## Finding a crystal of chosen band gap among crystals of four elements

Target: a band gap of 2.63 eV, within 0.10 eV, among 12 crystals of four elements. Each candidate is calculated in turn using vdW-DF-cx in SIESTA. The crystal structures had been relaxed beforehand with PBEsol. The table gives the known mean atomic mass for every candidate.

```
candidate,structure,mean atomic mass (u)
Rb2MnHgF6,Fm-3m,54.05
Ba2AuPtAs2,P-6m2,136.09
Lu2NbVO8,C2,51.81
Ba2Zr2Hf3O12,R-3,62.35
NaNiAgF4,I4mm,37.94
Ti2TaWN4,P3m1,64.57
Mn2GaTlNi4,R-3m,77.34
Sr2GaSbO6,I4/m,46.27
Rb2CrTlF6,Fm-3m,54.13
Sr2ScBiO6,C2/c,52.52
Ba2NbSbTe6,P-3m1,125.49
AlGa2InO6,R3,37.72
```

Earlier results suggest that, within crystals of four elements, the band gap is mostly smaller where the mean atomic mass is higher. This informs the next choice.

1. A first calculation, for Ba2NbSbTe6, gives 0.00 eV.
2. Too low, so the search moves to a lower mean atomic mass and takes Ti2TaWN4, with 64.57 u. The result is 0.00 eV.
3. As the value is below the target, NaNiAgF4 is chosen next for its lower mean atomic mass of 37.94 u. It yields 0.42 eV.
4. That is too low. The next candidate has a lower mean atomic mass: AlGa2InO6 (37.72 u), which gives 2.61 eV.

The search ends with this crystal, which meets the target after four runs.